Finding the biaxial strain in the (100) plane at which TiGeO4 (Cmmm) reaches a target band gap

The task is to tune the biaxial strain in the (100) plane for TiGeO4 (Cmmm) until its band gap is 2.95 eV, give or take 0.02 eV. Each run is a B3LYP calculation in VASP. The crystal structures were relaxed beforehand with PBE. Runs are possible only at -2, -1, 0, +1 and +2 %.

Starting at 0 % gives 3.05 eV. Too high. With one point the direction is unclear. A second run at -1 % gives 3.11 eV. The linear estimate from the last two runs is about +1.7 %. We take +2 %, the closest available setting. The result is 2.90 eV. The last two runs define a straight line. It meets the target at roughly +1.3 %. At +1 %, the nearest setting, we get 2.98 eV. The neighbours +1 % and +2 % enclose the target of 2.95 eV. Still, neither result is within the tolerance. The best available setting is +1 %, with 2.98 eV. A linear estimate places the target at roughly +1.4 %.